Screening crystals of space group I4/mmm for a chosen effective electron mass

The target is an effective electron mass of 0.404 mₑ, within 0.020 mₑ, among 9 crystals of space group I4/mmm. Each candidate is calculated separately with r2SCAN in VASP 6.6.1. Earlier calculations give the minimum direct gap of each candidate:

| candidate | minimum direct gap (eV) |
|---|---|
| ZnIn2F4 | 2.9 |
| Li2CN2 | 4.1 |
| Cs2Sn2BrCl5 | 0.8 |
| Cs2Pb2BrCl5 | 2.3 |
| KCu2BN2 | 1.0 |
| Ba2HgH6 | 1.7 |
| Na2La2Ti3O10 | 2.7 |
| Li2SiN2 | 2.1 |
| Li2GeN2 | 2.6 |

In earlier results for crystals of space group I4/mmm, minimum direct gap and effective electron mass mostly rise together, a larger minimum direct gap coming with a larger effective electron mass. The next candidate is chosen accordingly.

The first result, for Cs2Pb2BrCl5, is 0.258 mₑ. The value is too low, so ZnIn2F4 is tried next for its larger minimum direct gap of 2.9 eV. It gives 0.415 mₑ. That meets the target of 0.404 mₑ, and the search stops after two runs.